**Search over pressure for a given lattice parameter a of La4S3O3 (P2/m)**

For La4S3O3 (P2/m), the pressure is varied until the lattice parameter a is within 0.020 Å of 6.481 Å. The runs use PET-MAD-S 1.6 in UPET 0.3.1. Only the following settings can be computed: 0, 1.5, 3, 4.5 and 6 GPa.

The initial run is at 0 GPa. It gives 6.877 Å. The next run uses 1.5 GPa and gives 6.731 Å. It was chosen because the value so far is too high and pressure usually shortens the lattice parameters. A straight line through the last two runs reaches the target at about 4.1 GPa. The nearest available setting is 4.5 GPa, which gives 6.545 Å. The linear estimate from the last two runs is about 5.5 GPa. The closest setting that can be run is 6 GPa, and it gives 6.477 Å. This run is within the tolerance. No further settings are tried.